Task: find the strain along [001] under uniaxial stress that gives GaInN2 (Cm) a volume per atom of 13.850 Å³, within 0.005 Å³. The answer comes from SevenNet-l3i5 calculations done in SevenNet. The search is limited to the settings -1, -0.5, 0, +0.5 and +1 %, since runs are possible there and nowhere else.

Starting at 0 %, the calculation gives 13.827 Å³.

The current result is too low, and stretching a crystal usually gives it more volume. The search therefore continues with +0.5 %, which gives 13.851 Å³.

This is within the tolerance. The search is complete.

An interpolation between the runs puts exactly 13.850 Å³ at about +0.479 %.